# Matching the density of states near the Fermi level of LaFePtGe2 (I-4m2) to a target value through the biaxial strain in the (001) plane

For LaFePtGe2 (I-4m2), the biaxial strain in the (001) plane giving a density of states near the Fermi level of 1.029 states/eV per atom (within 0.020 states/eV per atom) is determined by a series of PBE runs in GPAW. No settings other than -3, -1.5, 0, +1.5 and +3 % were considered in the runs.

A first run at 0 % gives 0.924 states/eV per atom. With the value too low and only one run available, the direction is unknown. A second run is therefore made at -1.5 %, giving 1.034 states/eV per atom.

This is within the tolerance, and the search is ended. Interpolation between the runs places exactly 1.029 states/eV per atom at about -1.43 %.